Question: which of 8 films that contain oxygen has an electron affinity of 2.177 eV, within 0.100 eV? The electron affinity is calculated with AM05 in SIESTA 5.4.2, one candidate at a time. Relaxation of the structures was done earlier with PBEsol, not with the method used here. Earlier calculations give the band gap of each candidate:

```
candidate         crystal structure                    film  band gap (eV)
Lu2Si2O7(110)                  C2/m                  15.9 Å          4.254
Ga2O3(0001)                    R-3c                   9.0 Å          2.926
CaSnO3(0001)                    R-3                  20.3 Å          3.122
Al3GaO6(0001)                     –  9 Å, Ga at the surface          4.088
Li2TaNbO6(11-20)                R-3                   7.7 Å          2.690
TaAlO4(010)                    Pbcn                  11.3 Å          3.234
In2O3(0001)                    R-3c                   7.3 Å          1.738
Zn2GeSn2O8(100)                C2/m                  15.6 Å          1.784
```

For films that contain oxygen, earlier results suggest that the electron affinity is mostly smaller where the band gap is larger, so the choice follows the band gap.

The search starts with Zn2GeSn2O8(100), which gives 5.287 eV.

This is too high. The next candidate should have a larger band gap. Al3GaO6(0001), at 4.088 eV, gives 2.260 eV.

This crystal fits the target, so the search stops here.